# Tuning the mean nearest-neighbour distance of Ta5Ag3 (C2/m) by biaxial strain in the (010) plane

At what biaxial strain in the (010) plane would the mean nearest-neighbour distance of Ta5Ag3 (C2/m) reach 2.8110 Å, within 0.0020 Å? Calculations with EAM in LAMMPS 22 Jul 2025 were used to find out. Only a fixed set of settings was available for the simulations: -0.8, 0, +0.8 and +1.6 %.

Starting at 0 %, the calculation returned 2.7993 Å. With the current value too low, the search drew on a basic fact: stretching a crystal usually moves its atoms apart. Following it, the next run was made at +0.8 % and gave 2.8106 Å. The value was within the tolerance of the target, which ended the search after two runs.